There are 9 crystals that contain oxygen to choose from. We want a band gap of 1.3 eV, with a tolerance of 0.1 eV. GPAW 26.7.0 computes one candidate at a time with LDA. All structures had been relaxed with r2SCAN+D3(BJ) before this step.

For every candidate, the mean atomic mass is already known. It is listed below.

| candidate | structure | mean atomic mass (u) |
|---|---|---|
| SnPbO2 | P4mm | 89.5 |
| MgTiO3 | P4mm | 24.0 |
| H2SeO4 | P2_12_12_1 | 20.7 |
| ZnCdSn2O4 | Imm2 | 59.9 |
| CdSn3O4 | Pmm2 | 66.6 |
| ZnCdH4O4 | P2/m | 24.6 |
| NbAgSe2O7 | Cmcm | 42.8 |
| MgGeO3 | Pnma | 29.0 |
| H5SeC9ClO | P-1 | 14.3 |

We limit the rule to crystals that contain oxygen. For these, earlier results show that a higher mean atomic mass mostly means a smaller band gap. The next candidate is chosen accordingly.

We start with CdSn3O4. The result is 0.0 eV. Too low. The next candidate needs a lower mean atomic mass. We take NbAgSe2O7, at 42.8 u. The result is 1.5 eV. The result lies above the target. So we move to a higher mean atomic mass. ZnCdSn2O4, with 59.9 u, gives 0.8 eV. Result: no crystal found. According to the rule that guided the search, the mean atomic mass should fall between 42.8 u and 59.9 u. The untried candidates all lie outside this range. The nearest value came from NbAgSe2O7, with 1.5 eV. In total, three runs were made.